# Screening crystals that contain nickel by mean nearest-neighbour distance

Task: among 13 crystals that contain nickel, find one with a mean nearest-neighbour distance of 2.942 Å, within 0.020 Å. I compute one candidate at a time, using PET-OMat-S in UPET. The mean atomic mass is known in advance for all candidates:

| candidate | structure | mean atomic mass (u) |
|---|---|---|
| Ni4BiAs3P4 | P1 | 66.0 |
| Co3NiCu8Ag4 | P3m1 | 73.5 |
| Ni2IrSi6 | Immm | 53.1 |
| MnFe4Ni3Pt2 | Pm | 84.5 |
| NiMo3 | Cu3Au type | 86.6 |
| Ni6AuHg | P-6m2 | 93.7 |
| InNiAu2 | Pmmm | 141.9 |
| Fe2Ni3 | P-3m1 | 57.6 |
| Dy2NiIr | Heusler | 144.0 |
| Ni2Pt2Si3Ge | Pm | 83.1 |
| Zn2NiCu | Pmmm | 63.2 |
| Ni2HgSn | P-6m2 | 109.2 |
| LaNiO3 | cubic perovskite | 49.1 |

Earlier results for crystals that contain nickel show that those with a higher mean atomic mass mostly have a larger mean nearest-neighbour distance. I use this to choose candidates.

1. Ni6AuHg comes first. It gives 2.529 Å.
2. Below target. The next choice is Dy2NiIr, with a higher mean atomic mass of 144.0 u, giving 2.945 Å.

That matches 2.942 Å, so the search ends here.